The target is a volume per atom of 22.95 Å³ ± 0.04 Å³ for Ga3AlAs4 (P-4m2). The required biaxial strain in the (001) plane is found from PBEsol runs in the unnamed code. Calculations are available only at -1, 0, +1 and +2 %.

We begin at 0 % and obtain 22.71 Å³.

Because stretching a crystal usually gives it more volume, a value that is too low points to +2 %. It gives 23.18 Å³.

A linear estimate from the last two runs points to about +1.0 %. We run the nearest setting, +1 %, and obtain 22.95 Å³.

This meets the target of 22.95 Å³ within tolerance, ending the search after three runs.